For ZrAlC2 (P4/mmm), the thickness of a film with (110) faces is sought at which the mean nearest-neighbour distance equals 2.166 Å within 0.002 Å. All runs use PBEsol in VASP 6.6.1. The data cover the settings 4.6, 6.8, 9.1 and 11.4 Å and no others.

At 9.1 Å, the starting point, the result is 2.171 Å.

The result exceeds the target. To find the direction, a second run follows at 6.8 Å and yields 2.165 Å. With that, the result lies within the tolerance, and the search stops after two runs.